The aim is to find the share of O replaced by N giving CuO (P4_2/mmc) a lattice parameter c of 5.1604 Å, accurate to 0.0020 Å. Each run is a PBE calculation in Quantum ESPRESSO 7.5. Only the settings 0, 6.25, 12.5 and 25 % are available for runs.

At 12.5 %, the first value obtained is 5.1393 Å. This is below the target. With only one point, the direction is not yet clear, so we try 6.25 % next, which gives 5.1502 Å.

A linear estimate from the last two runs gives about 0.4 %. The nearest setting we can use is 0 %, and it yields 5.1596 Å. This meets the target of 5.1604 Å within the tolerance, so no further runs are needed.